At which pressure does the lattice parameter b of TiWO5 (Pm) reach 3.670 Å? We allow a tolerance of 0.002 Å and find the answer with PBEsol calculations in VASP. To answer this, we work with a short list of settings: 0, 2.5, 5 and 7.5 GPa. No other settings can be used for the runs.

We begin at 0 GPa. This first run gives 3.709 Å. The value so far is too high. We know that pressure usually shortens the lattice parameters, so the next setting should lie on the side this points to. We try 2.5 GPa, which gives 3.696 Å. If we draw a straight line through the last two results, it meets the target at roughly 7.5 GPa. We take the closest available setting, 7.5 GPa, and get 3.671 Å. Because this is within the tolerance, the search is finished after three runs.